The question here is at which strain along [100] under uniaxial stress the density of WMoSi4 (P2) reaches 8.08 g/cm³, within 0.01 g/cm³. We answer it with PBEsol calculations in GPAW. Keep in mind that runs are possible only at 0, +1.5, +3 and +4.5 %, and at no other setting.

We begin at 0 %, which gives 8.15 g/cm³. The value so far is too high. We know that stretching a crystal usually lowers its density, so the next setting should be on the side this points to. That is +1.5 %, and it gives 8.08 g/cm³. This is close enough to 8.08 g/cm³, and we can stop after two runs.